We look for the strain along [1-100] under uniaxial stress that gives As (R-3m) a density of 6.00 g/cm³, within 0.01 g/cm³. Each run is a PBE+D3(BJ) calculation in VASP. Only the settings -2.4, -1.2, 0, +1.2 and +2.4 % can be used for the runs.

At 0 %, the first run gives 5.95 g/cm³.
With −1.2 % we get 5.97 g/cm³. We chose this setting because the last value was too low and stretching a crystal usually lowers its density.
A straight line through the last two runs reaches the target at about −3.0 %. The nearest available setting is −2.4 %. It gives 5.99 g/cm³.
This lies within the tolerance. The search took three runs.